The aim here is to find the pressure at which the lattice parameter a of IrSn2 (fluorite) reaches 6.424 Å within 0.004 Å, using optB88-vdW calculations in VASP 6.6.1. Runs are available at 0, 1, 2 and 4 GPa and at no other settings, which means the setting in question can only be one of these.

Starting at 4 GPa, the calculation gives 6.372 Å.

It is known that pressure usually shortens the lattice parameters. With the current value too low, this pointed the search toward 1 GPa, and the run there gave 6.425 Å. Since the value is within the tolerance, the search ends at this run, having used two runs in total.